### Dependence of the volume per atom of AlAgSe2 (I-42d) on strain along [100] under uniaxial stress

For AlAgSe2 (I-42d), the strain along [100] under uniaxial stress is sought that gives a volume per atom of 24.08 Å³ to within 0.01 Å³. Each setting is evaluated with PET-OMAD-S in UPET 0.3.1. Calculations are available only at -2, -1, 0, +1 and +2 %, so the question can be answered only for these settings.

A first calculation is made at -1 % and gives 24.04 Å³. It is known that stretching a crystal usually gives it more volume. With the current value too low, the search therefore continues at +1 %, where the result is 24.11 Å³.

From a straight line through the latest two points, the target is expected at about +0.1 %. The next run therefore uses 0 %, the closest available setting, and yields 24.07 Å³. With this value inside the tolerance, no further runs are needed.